Selecting one of the crystals of space group C2 by formation energy

Which of 11 crystals of space group C2 has a formation energy of −2.6738 eV/atom, within 0.0900 eV/atom? I calculated the formation energy with PBEsol in GPAW, one candidate at a time. Earlier calculations give the mean nearest-neighbour distance of all candidates, as listed below.

```
candidate      mean nearest-neighbour distance (Å)
ZrSnO4                                       1.937
AlGaIn4Sb2As4                                2.595
Cu3Au2Sn                                     2.640
Ti3GeO8                                      1.784
Si3GeC2                                      1.986
Ti2SiGe3                                     2.589
TaNb2Al2W3                                   2.591
Ta3Si2Ge4                                    2.614
Al6SbAs2P3                                   2.421
Te11Se                                       2.838
CdAu10Sn                                     2.858
```

Among crystals of space group C2, earlier results show that those with a larger mean nearest-neighbour distance mostly have a higher formation energy. I used this to guide the choice.

1. I started with CdAu10Sn, which gives −0.0819 eV/atom.
2. The result lies above the target, so the next candidate was Ti3GeO8, with a smaller mean nearest-neighbour distance of 1.784 Å. Its result is −2.6377 eV/atom.

This crystal meets the target of −2.6738 eV/atom, and I ended the search here.